Finding the pressure that gives BaS (rock salt) the wanted lattice parameter a

Goal: find the pressure at which BaS (rock salt) has a lattice parameter a of 6.34 Å, give or take 0.01 Å. Method: PBEsol in Quantum ESPRESSO. The settings we could run are 0, 2, 4 and 6 GPa. Nothing in between was computed.

Run 1 at 6 GPa comes out at 6.13 Å. The value so far is too low. Since pressure usually shortens the lattice parameters, the next run goes to 4 GPa, which gives 6.19 Å.

The last two runs, joined by a straight line, hit the target at roughly -1.0 GPa. 0 GPa is the nearest setting I can use, and it gives 6.34 Å. Close enough to the target of 6.34 Å. Done after three runs.